## The biaxial strain in the (11-20) plane at which Y (hcp) reaches a target strain normal to the plane

We want to find the biaxial strain in the (11-20) plane at which the strain normal to the plane of Y (hcp) reaches −0.533 %, within 0.100 %. To answer this, we run calculations with MEAM in LAMMPS 22 Jul 2025. We can only run the calculations at -1.5, -0.75, +0.75 and +1.5 %.

We start at −1.5 % and obtain 1.200 %. The current value is too high, and a crystal that is stretched in a plane usually gets thinner across it. The next setting is therefore +0.75 %. It returns −0.552 %.

This meets the target of −0.533 % within the tolerance, and the search finishes after two runs. By interpolation between the runs, the value of exactly −0.533 % corresponds to about +0.726 %.